This brief looks for the strain along [0001] under uniaxial stress at which BaMg2Bi2 (P-3m1) has a minimum direct gap of 0.64 eV, to within 0.01 eV. The calculations use PBE and are run with GPAW. These calculations start from structures that had already been relaxed with LDA. For reference, the available settings are -1.2, 0, +1.2 and +2.4 %, and no others.

The first run, at 0 %, gives 0.76 eV. With the value too high and only one point so far, we add a run at +2.4 %, which gives 0.63 eV. That is close enough to the target of 0.64 eV, and the search stops here.